The question addressed here is at which strain along [11-20] under uniaxial stress the volume per atom of ZnS (wurtzite) reaches 19.42 Å³, within 0.01 Å³. It is answered by PET-OMAD-S calculations in UPET 0.3.1. Calculations can be carried out only at 0, +0.8, +1.6 and +2.4 %.

Starting at 0 %, the calculation returns 19.23 Å³.
The current value is too low. It is known that stretching a crystal usually gives it more volume. The search therefore moves to +1.6 %, which yields 19.35 Å³.
From a linear estimate based on the last two runs, the target lies at about +2.53 %. The next run is therefore made at +2.4 %, the nearest available setting, and gives 19.42 Å³.
Since this is within the tolerance, the search terminates here, having required three runs.